# Locating the biaxial strain in the (100) plane at which ZrTiI8 (C2) attains a given density

At which biaxial strain in the (100) plane does the density of ZrTiI8 (C2) come to 4.994 g/cm³, within 0.006 g/cm³? This was determined from r2SCAN+D3(BJ) calculations performed in VASP 6.6.1. Runs are available at -1.5, -1, -0.5 and 0 % and at no other settings.

The first run was performed at 0 % and gave 4.874 g/cm³.

It is known that stretching a crystal usually lowers its density. With the current value too low, the search moved to -0.5 %, where the result was 4.915 g/cm³.

A linear estimate based on the last two runs places the target near -1.46 %. We therefore calculated at -1.5 %, the closest available setting, and obtained 4.995 g/cm³.

With this value inside the tolerance, the search was concluded.